## Choosing the biaxial strain in the (100) plane that gives NbFePb2O6 (P4/mmm) a target in-plane stress

The in-plane stress of NbFePb2O6 (P4/mmm) is to be brought to −2.6 GPa, within 0.2 GPa, by choosing the biaxial strain in the (100) plane. Calculations use PBE in VASP. Only the settings -1, -0.5, +0.5 and +1 % are available for calculation.

Starting at −0.5 %, the result is −1.2 GPa.

The last result was too high. The relevant physical fact is that more stretching needs more tensile stress. Accordingly, −1 % was chosen next. This run gave −2.5 GPa. This result matches the target of −2.6 GPa within the tolerance. The search ends here, after two runs.